Target: a band gap of 3.05 eV within 0.10 eV, among 11 crystals that contain gallium. Each candidate was calculated individually with HSE06 using the unnamed code. All crystal structures were relaxed beforehand with r2SCAN. Each candidate is listed below with its mean atomic mass, which was available before the search.

\begin{tabular}{lr}
\hline
candidate & mean atomic mass (u) \\
\hline
GaAs (zinc blende) & 72.3 \\
Ga2CuAuS4 (I-4) & 66.0 \\
GaInP2 (Cm) & 61.6 \\
InGaZnO4 (R3m) & 44.8 \\
GaIn4Sb3As2 (Cm) & 104.4 \\
GaAgSnS4 (I-4) & 60.6 \\
Ga2In5P7 (R3m) & 66.5 \\
LiGaSeS (I2\_12\_12\_1) & 46.9 \\
AgGaS2 (I-42d) & 60.4 \\
Ga3InAs2N2 (P3m1) & 62.7 \\
Sc6Ga2O (Fm-3m) & 47.2 \\
\hline
\end{tabular}

Among crystals that contain gallium, a higher mean atomic mass has mostly gone with a smaller band gap in earlier results, and the selection was made accordingly. For Ga3InAs2N2, the first candidate, the calculated band gap is 0.00 eV. To raise the result, a candidate with a lower mean atomic mass was selected: InGaZnO4, with 44.8 u. It gives 3.01 eV. The result matches the target of 3.05 eV within the tolerance, so this is the crystal sought.